# Finding the biaxial strain in the (0001) plane that gives AlGa5P2N4 (P3m1) a target mean nearest-neighbour distance

Using PBE in VASP 6.6.1, we looked for the biaxial strain in the (0001) plane at which the mean nearest-neighbour distance of AlGa5P2N4 (P3m1) equals 2.0300 Å to within 0.0010 Å. Only the settings -4.5, -3, -1.5 and 0 % are available for runs, so the search is limited to these.

Starting from 0 %, the result is 2.0362 Å. Our current value is too high. Physics points the way here: stretching a crystal usually moves its atoms apart. Following that, we moved to -1.5 % and obtained 2.0306 Å. This meets the tolerance, and the search is finished.